For NiCu7Ag2Pt2 (Pmmm), we look for the pressure that gives a change in volume per atom of -2.16 % (within 0.30 %). Calculations with PBEsol in VASP 6.6.1 will tell us. Our choice is limited to 4, 8, 12 and 16 GPa. Any other setting is outside what we can compute.

Our starting point is 12 GPa. There the value is -5.61 %.

The value is below the target. With a single point we cannot yet see the direction. We try 8 GPa. The result is -3.95 %.

From a straight line through the last two results, we expect the target near 3.7 GPa. The nearest setting on offer is 4 GPa. There we get -2.10 %.

This is close enough to the target of -2.16 %. We stop here.